### Finding the biaxial strain in the (0001) plane at which BN (P6_3/mmc) reaches a wanted band gap

This search targets a band gap of 3.47 eV (within 0.02 eV) for BN (P6_3/mmc), varying the biaxial strain in the (0001) plane. All runs use LDA (VWN) in FLEUR. The geometries used here come from earlier relaxations with rev-vdW-DF2. Runs can be performed at -2.4, -1.2, 0, +1.2 and +2.4 %, but not at any intermediate setting.

Starting at 0 %, we obtain 3.36 eV.

That is below the target. A second run, at -2.4 %, gives 3.55 eV and shows the direction.

Fitting a straight line to the last two runs gives about -1.4 %. Running at -1.2 %, the nearest setting, yields 3.46 eV.

This is within the tolerance, so the search ends here after three runs.